**A search of films with (010) faces for a given ionisation energy**

The target is an ionisation energy of 6.09 eV, within 0.10 eV. The candidates are 12 films with (010) faces. They are calculated one after the other with r2SCAN in VASP. Structure relaxation was done separately, with PBEsol.

The table lists the band gap of each candidate from earlier calculations.

```
candidate        crystal structure                     film  band gap (eV)
SiGeN2O(010)                    Cm                    8.9 Å            2.4
Cd3HgGe4N8(010)                  –  14 Å, Hg at the surface            1.3
MgSiP2(010)                 Pna2_1                   12.1 Å            1.9
HfTiO4(010)                 P2_1/m                    5.8 Å            4.6
LaY2ScO6(010)                    –   8 Å, Sc at the surface            3.3
CdAs(010)                     Pbca                    7.8 Å            0.9
Al2AsP(010)                 Pmc2_1                    6.8 Å            1.7
Al2InP3(010)                  Imm2                    5.9 Å            0.6
Al2SiGeO7(010)                  Cm                    7.8 Å            3.6
Zn2CdHgS4(010)                  Cm                    9.9 Å            2.0
Si2Ge3C(010)                    Cm                    7.2 Å            0.3
AlHO2(010)                    Pnma                    5.7 Å            5.1
```

We rely on a trend seen in films with (010) faces. There, the ionisation energy is mostly higher when the band gap is larger. The trend applies only to films with (010) faces.

For the first candidate, Al2SiGeO7(010), the ionisation energy is 7.76 eV.

Since the result is too high, the next choice is Cd3HgGe4N8(010), with a smaller band gap of 1.3 eV. The calculation gives 6.06 eV.

Cd3HgGe4N8(010) meets the target with 6.06 eV. That took two runs.